Surface energy across films that contain manganese: locating a match

Task: among 13 films that contain manganese, find one with a surface energy of 2.427 J/m², within 0.060 J/m². The surface energy is calculated one candidate at a time with PBEsol in VASP 6.6.1. The mean nearest-neighbour distance of every candidate is known from earlier calculations and listed below.

| candidate | crystal structure | film | mean nearest-neighbour distance (Å) |
|---|---|---|---|
| MnRh2Ge(110) | Heusler | 8.5 Å | 2.5316 |
| Mn2Sb(100) | P4/nmm | 7.7 Å | 2.5852 |
| MnGaNi2(100) | I4/mmm | 7.5 Å | 2.4422 |
| Nb2MnCrP2(100) | Pmn2_1 | 5.3 Å | 2.3865 |
| MnPtSb(110) | half-Heusler | 6.5 Å | 2.6032 |
| Mn2CoPd(110) | P4/mmm | 8.3 Å | 2.4689 |
| MnNiSb(110) | half-Heusler | 4.1 Å | 2.4016 |
| MnFe2Co(110) | P4mm | 7.9 Å | 2.3706 |
| MnPdGe(10-10) | P-62m | 10.2 Å | 2.5342 |
| Mn2Cu3(100) | C2/m | 11.0 Å | 2.5056 |
| MnFe2Ni3(110) | Pmmm | 6.1 Å | 2.4251 |
| CaMn2P2(11-20) | P-3m1 | 7.5 Å | 2.3464 |
| MnGaCo2(110) | Heusler | 4.0 Å | 2.3770 |

The choice rests on earlier results for films that contain manganese. There, the surface energy is mostly lower where the mean nearest-neighbour distance is larger.

First up: MnFe2Co(110). Result: 2.912 J/m². To bring the value down, the next candidate has a larger mean nearest-neighbour distance: MnGaNi2(100) (2.4422 Å). It returns 2.115 J/m². Joining the last two results by a straight line points to a mean nearest-neighbour distance of roughly 2.4142 Å. MnFe2Ni3(110) lies nearest with 2.4251 Å and yields 2.411 J/m². This is the crystal that was looked for.